## Screening of crystals of four elements for a chosen formation energy

Target: a formation energy of -0.26 eV/atom, within 0.04 eV/atom. Candidates: 15 crystals of four elements. Each is calculated in turn with PET-OMAD-S in UPET.

The following table gives the volume per atom of the candidates. These values come from earlier calculations.

```
candidate           volume per atom (Å³)
Cd4TeSeS2 (Cmmm)                   22.29
Ga2InAs2P (P3m1)                   23.61
Cu2AgPd3Sn2 (Pm)                   15.47
BiSbTe2S (Cm)                      29.87
Al3Ga2Sb4As (Cm)                   27.60
Ge4Sn5PbC2 (C2)                    24.27
Ga3BiSbP (P3m1)                    26.47
Sn2Pb5Se2S5 (R3m)                  25.89
K2AgBiI6 (Fm-3m)                   41.92
V4AsPC2 (P-6m2)                    11.15
Y2Sc2GaN5 (R3m)                    12.02
NaLi3H8N4 (I-4)                     8.86
SrSe2C2N2 (C2/c)                   20.09
TaNbCN (R3m)                       10.81
Al4Bi2SbAs (P-42m)                 28.76
```

Earlier results cover crystals of four elements. Within this group, the formation energy is mostly higher when the volume per atom is larger. This trend guides the next choice. The first candidate is Ga3BiSbP. Its formation energy comes out as -0.07 eV/atom. The value lies above the target. So the next candidate should have a smaller volume per atom. Ga2InAs2P is chosen, at 23.61 Å³. Its result is -0.26 eV/atom. The condition is fulfilled by this crystal. No further candidates are examined.